# Search over biaxial strain in the (001) plane for a target static permittivity of BaZr2PbO6 (Pmm2)

This search looks for the biaxial strain in the (001) plane that gives BaZr2PbO6 (Pmm2) a static permittivity of 59.7, within 2.0. All runs use PBEsol in VASP 6.6.1. Calculations can be done for -3, -2, -1 and 0 % and for no other settings.

Run 1, at −3 %: 39.5. An extreme setting was used for the first run. The value it gave was too low. The search can only move one way from there. −1 % came next. It gave 59.8.

This is close enough. The search is complete after two runs. Exactly 59.7 corresponds to about −1.01 %, interpolated between runs.